## Finding the strain along [001] under uniaxial stress that gives BaSrHf2O6 (P4/mmm) a chosen mean nearest-neighbour distance

At what strain along [001] under uniaxial stress does BaSrHf2O6 (P4/mmm) reach a mean nearest-neighbour distance of 2.2324 Å, to within 0.0007 Å? Calculations with CHGNet 0.3.0+D3(BJ) in the chgnet package answer this. Any answer must be taken from the settings that can actually be run, which are -1, -0.5, 0, +0.5 and +1 %.

The first run, at 0 %, gives 2.2394 Å. So far the result is too high, and we know that stretching a crystal usually moves its atoms apart. That points to -0.5 % as the next setting. It gives 2.2360 Å.

A linear estimate from the last two runs gives about -1.03 %. The nearest setting we can use is -1 %, and it yields 2.2325 Å. This meets the target of 2.2324 Å within the tolerance, so no further runs are needed.